Suppose we need the volume per atom of ZrNbC2 (R-3m) to be 12.09 Å³, within 0.01 Å³. We find the strain along [0001] under uniaxial stress that achieves this by calculating with PET-MAD-S 1.6 in UPET at one setting after another. The calculations can only be run at the following settings: -1.5, -0.75, 0, +0.75 and +1.5 %.

A first run at 0 % returns 12.05 Å³. The result so far is too low. Since stretching a crystal usually gives it more volume, the next setting should lie on the side that corrects this, so we ran +0.75 %, which gave 12.09 Å³. That is close enough to the target of 12.09 Å³, and no further runs were needed. In total the search took two runs.